To find the strain along [010] under uniaxial stress that gives Ba2CuO3 (Immm) a mean nearest-neighbour distance of 2.1968 Å (within 0.0006 Å), I ran a series of r2SCAN calculations in VASP 6.6.1. Of all the settings one might want, only -2.4, -1.2, 0, +1.2 and +2.4 % can actually be computed.

I started at 0 %, which gives 2.1994 Å.

The value is above the target. With only one point the direction is unknown, so I tried +1.2 % next, which gives 2.1969 Å.

That counts as a match for the target, and the search is finished after two runs.